Locating a wanted elastic constant C44 among crystals of three elements

The task is to find which of 11 crystals of three elements has an elastic constant C44 of 48 GPa, to within 4 GPa. Calculations with r2SCAN in the unnamed plane-wave code give the elastic constant C44 of one candidate at a time.

Earlier calculations supply the volume per atom for all candidates, and the table below lists them.

```
candidate          volume per atom (Å³)
Hf2SiC (P4/mmm)                  15.764
TaCu3S4 (I-42m)                  18.688
GaPd5P (P4/mmm)                  14.753
HfZn3Ga3 (R-3m)                  17.707
LiAl2Co (Heusler)                12.272
Sc5GaN6 (P-3m1)                  11.038
ZrZnN2 (P3m1)                    12.279
Hf2SN2 (P6_3/mmc)                14.205
TiAlAg2 (P4mm)                   16.546
GaIn5P6 (P31m)                   24.755
CaSnO2 (P4mm)                    17.825
```

The search draws on a trend among crystals of three elements: in earlier results, those with a larger volume per atom mostly show a lower elastic constant C44. We begin with CaSnO2 and obtain 2 GPa. That is too low, so the next candidate has a smaller volume per atom: LiAl2Co, at 12.272 Å³. It gives 115 GPa. The last two results, joined by a straight line, reach the target at a volume per atom of about 15.564 Å³. Next comes Hf2SiC, the closest left at 15.764 Å³, which gives 80 GPa. Too high, so we pick a crystal with a larger volume per atom. The choice is HfZn3Ga3, at 17.707 Å³, which gives 38 GPa. A linear estimate calls for a volume per atom of about 17.244 Å³. The nearest candidate still untried is TiAlAg2, at 16.546 Å³, and its result is 64 GPa. The search finds no crystal that meets the target. Its rule and the data collected so far limit the volume per atom of the wanted crystal to the range from 16.546 Å³ to 17.707 Å³, but the list of untried candidates contains none in that range. HfZn3Ga3 gives the nearest value, 38 GPa.